From a pool of 13 crystals of four elements, one candidate at a time is calculated with PBE+D3(BJ) in GPAW, with the goal of finding a minimum direct gap of 1.274 eV to within 0.100 eV.

The candidates are listed below together with their formation energy, as obtained in earlier calculations.

| candidate | structure | formation energy (eV/atom) |
|---|---|---|
| Hg2PbSeS2 | I-4m2 | -0.2529 |
| Hf2PtSnS8 | P2/m | -1.1090 |
| TiCdCl2O2 | Pmm2 | -1.8938 |
| GeSnSe2S2 | P2/m | -0.3482 |
| Mo4Te2Se5S | Pm | -0.6047 |
| CdBiClO2 | P2_1/m | -1.2650 |
| HgPbTeSe | R3m | -0.0968 |
| BeHg2SeS2 | I-4m2 | -0.4189 |
| Cs2CaH2Cl2 | P4/mmm | -1.3636 |
| HfTiN2Cl2 | Pmm2 | -1.7262 |
| TiPbI3Cl3 | P3 | -1.2595 |
| ZrSn3SeS7 | P3m1 | -0.7947 |
| CuBiI2Br2 | P2/m | -0.6351 |

The choice of candidates is guided by the observation, from earlier results for crystals of four elements, that a higher formation energy tends to coincide with a smaller minimum direct gap.

The first candidate, Mo4Te2Se5S, gives a minimum direct gap of 0.998 eV. Since the result lies below the target, the next candidate should have a lower formation energy. The choice is ZrSn3SeS7 (-0.7947 eV/atom), giving 1.133 eV. A linear estimate from the last two results suggests that the target corresponds to a formation energy near -0.9931 eV/atom. The nearest remaining candidate is Hf2PtSnS8, with -1.1090 eV/atom, which yields 0.731 eV. The calculation for Hf2PtSnS8 runs against the rule of thumb, moving away from the target, so the formation energy cannot be the only guide. We continue with the remaining candidates. Since the result lies below the target, the next candidate should have a lower formation energy. The choice is Cs2CaH2Cl2 (-1.3636 eV/atom), giving 3.865 eV. A linear estimate based on the two latest results gives a formation energy of about -1.1531 eV/atom. The closest remaining crystal, TiPbI3Cl3 (-1.2595 eV/atom), yields 1.208 eV. This crystal thus satisfies the target, and the search ends after five runs in total.